Using the unnamed code with PBE, I looked for the uniaxial strain along z at which the volume per atom of NaF (rock salt) came to 12.87 Å³, allowing a deviation of 0.02 Å³. The calculations could only be run at -3, -2.5, -2, -1.5, -1, -0.5, 0, +0.5, +1.5, +2.5 and +3 %.

The starting point was 0 %, and the run there gave 12.99 Å³.

The result so far was too high, and stretching a crystal usually gives it more volume. That pointed to -1 % as the next setting, which gave 12.86 Å³.

Since that was close enough to 12.87 Å³, no further runs were needed.

By interpolation between the runs, the value of exactly 12.87 Å³ corresponded to roughly -0.923 %.